We search for the strain along [001] under uniaxial stress that brings the volume per atom of FeCo3Ni3Pd (P-4m2) to 10.994 Å³ within 0.006 Å³, using PBEsol in VASP 6.6.1. The available runs cover -2.4, -1.2, 0, +1.2 and +2.4 % and no settings in between.

A first calculation at 0 % returns 11.046 Å³. The current result is too high, and stretching a crystal usually gives it more volume. The search therefore tries -2.4 % next and obtains 10.995 Å³. The result lies within the tolerance, which ends the search after two runs.